It was to be found at which pressure the lattice parameter c of PtWS4 (P2/m) comes to 6.1893 Å, within 0.0007 Å. For this, calculations were run with vdW-DF-cx in SIESTA. Runs can only be carried out at the following settings: 0, 0.5, 1 and 1.5 GPa.

The first run, at 1.5 GPa, gave 6.1872 Å.

It is known that pressure usually shortens the lattice parameters. With the current value too low, the search was therefore moved to 1 GPa, where 6.1905 Å was found. The target of 6.1893 Å could not be met within the tolerance. It falls between the results for 1 GPa and 1.5 GPa, two neighbouring settings, and of these 1 GPa is closer, with 6.1905 Å. Interpolating linearly between the two results places the target at about 1.18 GPa.